# Looking through crystals of space group Amm2 that contain phosphorus for the target longitudinal speed of sound

Goal: find which of 10 crystals of space group Amm2 that contain phosphorus has a longitudinal speed of sound of 5.69 km/s, within 0.10 km/s. We calculate the longitudinal speed of sound one candidate at a time with r2SCAN in VASP. For guidance we list the known mean atomic mass of each candidate:

| candidate | mean atomic mass (u) |
|---|---|
| Ga4SbP3 | 61.70 |
| B4BiP3 | 43.14 |
| B4SbP3 | 32.24 |
| In4SbP3 | 84.25 |
| HfPN3 | 50.30 |
| AlGa3SbP3 | 56.35 |
| Al4As3P | 45.46 |
| ZrPN3 | 32.84 |
| Ga4As3P | 66.83 |
| AlIn3SbP3 | 73.27 |

For crystals of space group Amm2 that contain phosphorus, earlier results link a higher mean atomic mass to a lower longitudinal speed of sound in most cases. That guides which candidate comes next.

We start with In4SbP3 and get 4.47 km/s. That is too low, so we move to a crystal with a lower mean atomic mass: AlIn3SbP3, at 73.27 u. It gives 4.88 km/s. From the last two results, a straight line places the target at a mean atomic mass of about 51.58 u. HfPN3, with 50.30 u, lies closest and yields 6.90 km/s. A straight line through the last two results puts the target at a mean atomic mass of about 64.06 u. Of the candidates left, Ga4SbP3 comes nearest (61.70 u) and gives 5.54 km/s. Linear estimate: a mean atomic mass of about 60.44 u. Nearest remaining candidate: AlGa3SbP3 (56.35 u). Result: 5.75 km/s. This crystal is the one the search looks for, so it stops here.